Search over 14 crystals of space group P3m1. Target effective electron mass: 0.39 mₑ within 0.01 mₑ. Each candidate is a separate PBE calculation in VASP.

The following table gives the band gap of each candidate. All values come from earlier calculations.

| candidate | band gap (eV) |
|---|---|
| Mg3Zn4CdSe8 | 1.35 |
| ZnHgS2 | 0.37 |
| Zn2CdS3 | 1.39 |
| LaScAl2O6 | 2.89 |
| Pb3TeSeS | 0.58 |
| Mg2ZnCdS4 | 1.92 |
| Sr3SnSe | 0.30 |
| ScGa2In3N6 | 0.44 |
| YAlO3 | 2.60 |
| AlGa5As2P4 | 0.47 |
| MgZnCd2O4 | 0.39 |
| Al6AsP5 | 1.62 |
| Al2Ga4As3P3 | 0.81 |
| MgZn5O6 | 0.97 |

Known trend for crystals of space group P3m1: band gap and effective electron mass mostly rise together. The choice of candidates follows this.

The first candidate is Sr3SnSe. Its effective electron mass comes out as 0.17 mₑ.

That is too low. Next comes a crystal with a larger band gap: Mg2ZnCdS4, at 1.92 eV. It gives 0.20 mₑ.

Too low. So the next pick has a larger band gap. LaScAl2O6, with 2.89 eV, gives 0.43 mₑ.

Linear estimate from the last two results: band gap of about 2.72 eV. Nearest remaining candidate: YAlO3, 2.60 eV. Result: 0.39 mₑ.

The target was 0.39 mₑ. This crystal meets it. No further candidates are needed.